Here we search for the biaxial strain in the (0001) plane that gives MgZnO2 (P3m1) a mean nearest-neighbour distance of 1.963 Å, to within 0.002 Å. The calculations are done with PBEsol, using VASP. To answer this, we work with a short list of settings: -2, -1, 0, +1 and +2 %. No other settings can be used for the runs.

To start, we run the calculation at +1 %. It gives 1.981 Å. At this point the result is too high. Here a basic fact helps us: stretching a crystal usually moves its atoms apart. Following it, we choose 0 % for the next run and obtain 1.973 Å. If we draw a straight line through the last two results, it meets the target at roughly -1.2 %. We take the closest available setting, -1 %, and get 1.966 Å. The last step went the right way but not far enough, so the next run is at -2 %, further on. It gives 1.958 Å. The search stops here with no match. A straight line between the results for -2 % and -1 % reaches 1.963 Å at about -1.4 %, but those two neighbouring settings are the nearest we can use, and neither result is within the tolerance. The closer one is -1 %, at 1.966 Å.